Suppose a band gap of 1.47 eV is required, within 0.20 eV. Which of 10 crystals of space group C222 provides it? We calculate candidates one at a time, using GPAW with PBEsol. These values were computed on structures relaxed beforehand with PBE.

We start from the mean atomic mass, which is known for all candidates:

```
candidate      mean atomic mass (u)
Zr2Ni2IrRuSi4                    71
Si4Ge6SnPb                       73
ZrHfTa2O8                        63
ZrHf2TiO8                        52
AlGa2P3                          43
Al8Cu2PtRu                       53
TiSi2O6                          22
HfSi2O6                          37
ZrSi2O6                          27
Al8Cu2PtRh                       53
```

Among crystals of space group C222, earlier results show that the band gap is mostly smaller where the mean atomic mass is higher. This rule guides the search. We begin with TiSi2O6 and obtain 4.10 eV. To bring the value down, AlGa2P3 is calculated (mean atomic mass 43 u, higher): 1.54 eV. With this crystal the search ends after two runs.